Which of 14 crystals of four elements has an estimated Vickers hardness of 5.58 GPa, within 0.10 GPa? To find out, I calculated the estimated Vickers hardness of the candidates one at a time with MACE-MPA-0+D3(BJ) in MACE.

Earlier calculations provide the volume per atom for all of the candidates, which I list here.

| candidate | structure | volume per atom (Å³) |
|---|---|---|
| Al5GaAs4P2 | Cm | 21.83 |
| SiGeSnN4 | P2_1/m | 13.10 |
| Al2Ga2InP5 | Pm | 21.30 |
| AlGa3In2Sb6 | Cm | 30.54 |
| GaIn3AsP3 | Pm | 25.14 |
| Al3In3Sb4As2 | Cm | 29.39 |
| In4SbAsP2 | P-42m | 28.64 |
| GaIn3As2P2 | Amm2 | 25.80 |
| Al4GaIn5P10 | Pm | 22.92 |
| Al2Ga3InAs6 | C222 | 23.76 |
| Al2GaB2As5 | Imm2 | 18.72 |
| Ga4SbAsP2 | P-42m | 22.76 |
| Al4SbAsP2 | P-42m | 22.59 |
| AlGa2In2Sb5 | R3m | 31.06 |

The search was guided by a trend seen in earlier results for crystals of four elements, namely that a larger volume per atom mostly comes with a lower estimated Vickers hardness. For Al5GaAs4P2, the first candidate, the result was 5.77 GPa. Since this exceeds the target, I turned to a crystal with a larger volume per atom, namely Al4SbAsP2 (22.59 Å³), and obtained 5.65 GPa. This is the crystal I was looking for, so the search ends here.